Calculations with MACE-MPA-0 in MACE are carried out at several values of the strain along [111] under uniaxial stress until the volume per atom of Si3SnC4 (P-43m) lies within 0.010 Å³ of 11.578 Å³. Runs can be performed only at -3.6, -2.4, -1.2 and 0 %.

The search begins at 0 %, which gives 11.766 Å³. The value so far is too high. Since stretching a crystal usually gives it more volume, the next setting is −1.2 %, which gives 11.674 Å³.

A linear estimate from the last two results places the target near −2.5 %. The closest setting that can be used is −2.4 %, which yields 11.584 Å³. The result meets the target within the tolerance, and the search stops here, after three runs.